Which biaxial strain in the (0001) plane gives In6WO12 (R-3) a volume per atom of 12.64 Å³? We accept any result within 0.03 Å³. To find out, we run PET-OMat-S+D3(BJ) calculations in UPET. Only the following settings can be chosen for a run: 0, +1.5, +3 and +4.5 %.

At +3 %, the first calculation yields 13.08 Å³. The current value is too high. Here the physics helps, since stretching a crystal usually gives it more volume. The next setting is therefore +1.5 %. It gives 12.85 Å³.

A straight line through the two latest points crosses the target at roughly +0.1 %. So we go to 0 %, the nearest setting. This gives 12.63 Å³. This value lies within the tolerance. The search ends after three runs.